## A screen of crystals that contain cadmium by minimum direct gap

Which of 16 crystals that contain cadmium has a minimum direct gap of 3.563 eV, within 0.100 eV? The minimum direct gap is calculated for one candidate at a time, with HSE06 in VASP 6.6.1. Before these calculations, all structures were relaxed with PBEsol. The candidates and their known values of the mean atomic mass are given below.

| candidate | structure | mean atomic mass (u) |
|---|---|---|
| Zn2CdS3 | Imm2 | 56.56 |
| CdHg2Se3 | Cm | 125.08 |
| Be2Cd3Se4S | I-4m2 | 70.32 |
| CdPbSe2 | Cm | 119.39 |
| In2CdS4 | spinel | 67.18 |
| Mg2CdO3 | I4/mmm | 34.84 |
| Mg5Cd3S8 | P-42m | 44.70 |
| CdS | P3m1 | 72.23 |
| MgCdS2 | P4/mmm | 50.21 |
| MgCdTeSe | Pmm2 | 85.82 |
| ZnCd3Se4 | P3m1 | 89.81 |
| CdSn4Se5 | I4/m | 98.21 |
| ZnCdSeS | Pmm2 | 72.21 |
| MgGa4CdO8 | F-43m | 38.83 |
| CdO | wurtzite | 64.20 |
| Zn4CdS5 | R3m | 53.42 |

Earlier results for crystals that contain cadmium show that those with a higher mean atomic mass mostly have a smaller minimum direct gap. This guides the choice of candidates. First in line is CdHg2Se3, with a calculated value of 0.384 eV. Too low. A lower mean atomic mass should help, so Mg5Cd3S8 (44.70 u) comes next and yields 3.523 eV. With this result, the search has found its crystal after two runs.